This memo tracks a search: for Al2CoIr (P4/mmm), what strain along [100] under uniaxial stress brings the mean nearest-neighbour distance to 2.4974 Å within 0.0005 Å? Each run uses PBEsol in the unnamed code. For this study, runs are limited to 0, +0.8, +1.6 and +2.4 %, with nothing in between.

Starting point: +2.4 %, which gives 2.5077 Å. So far the result is too high. We know that stretching a crystal usually moves its atoms apart, so that points to +1.6 % as the next setting. It gives 2.5045 Å. From the last two runs, a linear estimate lands at about -0.18 %. The closest setting we can use is 0 %. Result: 2.4976 Å. The search ends here, since this is within the tolerance. Total: three runs.